There are 11 crystals of space group R3m to choose from. We want one whose volume per atom is 9.30 Å³, to within 0.70 Å³. The volume per atom is calculated for each candidate in turn, with UPET 0.3.1 at the PET-OMat-S level.

We list the mean atomic mass of each candidate, which is already known.

```
candidate    mean atomic mass (u)
VAlSiC                       29.5
Fe3SiSn                      62.9
TiNbAsC                      56.9
HfPbO3                       86.7
Ga2NiO4                      37.4
In4CdAs4S                    90.3
Mg2ZnCdO4                    36.3
Fe2CoNi2Pt3                 109.2
MgSnAs2                      73.2
Li2MnCo3O8                   26.7
Al4AsP2N                     32.4
```

Among crystals of space group R3m, a higher mean atomic mass mostly goes with a larger volume per atom. This comes from earlier results. It helps us pick the next candidate.

We start with TiNbAsC. The result is 14.14 Å³. Since the value is too high, we look for a lower mean atomic mass. Mg2ZnCdO4 has 36.3 u. It gives 10.76 Å³. The last two results suggest, by a straight line, a mean atomic mass of about 27.4 u. Among those left, Li2MnCo3O8 is nearest with 26.7 u. It yields 9.78 Å³. This crystal matches the target within the tolerance. The search is done.